Tuning the in-plane stress of Zn2Fe3Co3C2 (P4mm) by biaxial strain in the (001) plane

We want the biaxial strain in the (001) plane at which Zn2Fe3Co3C2 (P4mm) has an in-plane stress of −3.19 GPa, to within 0.60 GPa. To find it we run SevenNet-l3i5 in SevenNet 0.13.0 at several settings. The setup allows runs at -2, -1, +1 and +2 % and at nothing in between.

Starting point: +2 %, which gives 5.33 GPa. The value so far is too high. Since more stretching needs more tensile stress, the next setting to try is +1 %, which gives 2.79 GPa.

The linear estimate from the two latest results is about −1.4 %. At −1 %, the nearest available setting, the result is −3.14 GPa. This is within the tolerance, and the search is complete after three runs.